# Adjusting the pressure to obtain a chosen density for ScTaNb2Mn2 (Imm2)

To find the pressure at which ScTaNb2Mn2 (Imm2) has a density of 8.736 g/cm³, within 0.050 g/cm³, a series of revPBE calculations was run in SIESTA. Runs can be performed at 0, 5, 10 and 15 GPa, and at no settings in between.

At 0 GPa, the first calculation gives a value of 8.642 g/cm³. At this point the result is too low. It is known that pressure raises the density. This points the search toward 5 GPa, where the value is 8.884 g/cm³. Both neighbouring settings, 0 GPa and 5 GPa, miss the tolerance, although the target of 8.736 g/cm³ lies between their results. The search therefore reports 0 GPa as the closest, with 8.642 g/cm³. Interpolating linearly between the two results gives an estimate of about 1.9 GPa.